The melting point of crystals of two elements and a search for a target value

Using VASP with PBEsol, the melting point is calculated for one candidate at a time, to find which of 16 crystals of two elements has a value of 1687.0 K, within 40.0 K. Melting points come from a machine-learned potential, with a correction to PBEsol. The table below lists the formation energy of each candidate, taken from earlier calculations.

| candidate | structure | formation energy (eV/atom) |
|---|---|---|
| CaAg | Cmcm | -0.3056 |
| CaAl2 | cubic Laves | -0.3444 |
| LaIn2 | Imma | -0.5589 |
| BaIn4 | I4/mmm | -0.4025 |
| YAl2 | cubic Laves | -0.5514 |
| LaSi | Pnma | -0.7782 |
| CaSi | Cmcm | -0.5836 |
| ScAl2 | cubic Laves | -0.4916 |
| Hf2Zn | I4/mmm | -0.1789 |
| TiC | rock salt | -0.9188 |
| YAu | CsCl type | -0.8655 |
| Hf2Ag | I4/mmm | -0.1374 |
| BaSe | rock salt | -2.0318 |
| Zr2Ni | I4/mcm | -0.3497 |
| Ti3Sn | P6_3/mmc | -0.3537 |
| YGa2 | P6/mmm | -0.7180 |

For crystals of two elements, previous calculations suggest that a higher formation energy usually goes together with a smaller value of the melting point. The search made use of this trend.

Zr2Ni is calculated first, with a result of 1293.3 K.

The result lies below the target, so YGa2 is tried next, as its formation energy is lower (-0.7180 eV/atom). It gives 1559.2 K.

A straight line through the two latest results points to a formation energy near -0.8950 eV/atom. The remaining candidate closest to this is TiC (-0.9188 eV/atom). The calculation yields 3030.4 K.

The last two results give a straight line. The target lies at a formation energy of about -0.7354 eV/atom. Of the candidates left, LaSi is closest (-0.7782 eV/atom). It gives 1649.0 K.

This result is close enough to the target of 1687.0 K, so the search ends with this crystal after four runs.